Candidates: 13 crystals that contain titanium. Wanted: a maximum zone-centre phonon frequency without LO shift of 277.43 cm⁻¹, tolerance 10.00 cm⁻¹. The maximum zone-centre phonon frequency without LO shift is computed candidate by candidate with PET-MAD-S 1.6 in UPET.

The volume per atom of each candidate is known from earlier calculations. The table below lists them.

<table>
<tr><th>candidate</th><th>volume per atom (Å³)</th></tr>
<tr><td>Ti3TaSi3Ge (Pmm2)</td><td>15.12</td></tr>
<tr><td>Zr2TiNbSi4 (Pmmm)</td><td>16.69</td></tr>
<tr><td>ZrTiSiGe (Pmmm)</td><td>17.01</td></tr>
<tr><td>Ti4VN5 (Immm)</td><td>9.35</td></tr>
<tr><td>TiAlAgPd (F-43m)</td><td>15.70</td></tr>
<tr><td>TiWPC (P-6m2)</td><td>12.41</td></tr>
<tr><td>TiMo3 (P4/mmm)</td><td>15.82</td></tr>
<tr><td>TiTa2NbC4 (C2/m)</td><td>10.91</td></tr>
<tr><td>TiRu (CsCl type)</td><td>14.52</td></tr>
<tr><td>ZrTi7S8 (P-6m2)</td><td>15.34</td></tr>
<tr><td>ZrTi2NbN4 (Cmmm)</td><td>10.59</td></tr>
<tr><td>Zr2TiSi2 (P4/mbm)</td><td>17.72</td></tr>
<tr><td>Zr2TiNbN4 (C2/m)</td><td>11.15</td></tr>
</table>

Earlier results for crystals that contain titanium show a trend. Those with a larger volume per atom mostly have a lower maximum zone-centre phonon frequency without LO shift. This guides the choice of the next candidate. The search starts with TiMo3, which gives 266.95 cm⁻¹. The value is too low, so the search moves to a smaller volume per atom. TiAlAgPd has 15.70 Å³, and its result is 279.87 cm⁻¹. This crystal fits. The search is complete after two runs.